For La2ScAlO6 (P4/mmm), the question is which pressure gives a density of 6.410 g/cm³, to within 0.010 g/cm³. It is answered with PET-MAD-S 1.6 calculations in UPET. The available settings are limited to 0, 2.5, 5 and 7.5 GPa.

At 0 GPa, the first result is 6.171 g/cm³.

The value so far is too low. Since pressure raises the density, the next setting is 5 GPa, which gives 6.337 g/cm³.

From the last two runs, a linear estimate places the target at roughly 7.2 GPa. The run at 7.5 GPa, the nearest setting, yields 6.414 g/cm³.

That is close enough to 6.410 g/cm³, and the search finishes here.